A screen of crystals that contain tin for a chosen minimum direct gap

The target is a minimum direct gap of 3.5 eV, within 0.1 eV, and the candidates are 13 crystals that contain tin. Calculations with r2SCAN in VASP are run for one candidate after another. Before these calculations, the structures had been relaxed with a different method, PBE.

The following table gives the mean atomic mass of every candidate, which is known in advance.

| candidate | structure | mean atomic mass (u) |
|---|---|---|
| Cs2SnCl6 | Fm-3m | 66.4 |
| Si3SnO8 | C2 | 27.6 |
| Cd2SnO4 | spinel | 58.2 |
| CaSn2PbO6 | Pmm2 | 58.1 |
| SnO2 | I4/m | 50.2 |
| Zn2HgSn3P6 | P-4m2 | 72.8 |
| Si2GeSnO8 | Pm | 31.3 |
| SiSn6O8 | P6_3mc | 57.9 |
| Rb2SnI6 | Fm-3m | 116.8 |
| SnSiO4 | Pmmm | 35.1 |
| SnIBr | P4/nmm | 108.5 |
| Mg2SiSnN4 | I-4 | 31.4 |
| SnC | zinc blende | 65.4 |

Previous results for crystals that contain tin point to a common trend, in which candidates with a higher mean atomic mass mostly have a smaller minimum direct gap. This trend is used to pick the next candidate.

1. The first calculation is for SnSiO4. Its minimum direct gap comes out as 2.1 eV.
2. The result is below the target. The search therefore moves to a crystal with a lower mean atomic mass, Si3SnO8 (27.6 u), which gives 4.0 eV.
3. The last two results, joined by a straight line, meet the target at a mean atomic mass of about 29.6 u. Of the remaining crystals, Si2GeSnO8 (31.3 u) is closest. It gives 2.7 eV.

The search ends here without a match. Judging by the results so far and the rule that guided the search, the wanted crystal should have a mean atomic mass between 27.6 u and 31.3 u, yet none of the untried candidates falls in that range. The closest result came from Si3SnO8, at 4.0 eV.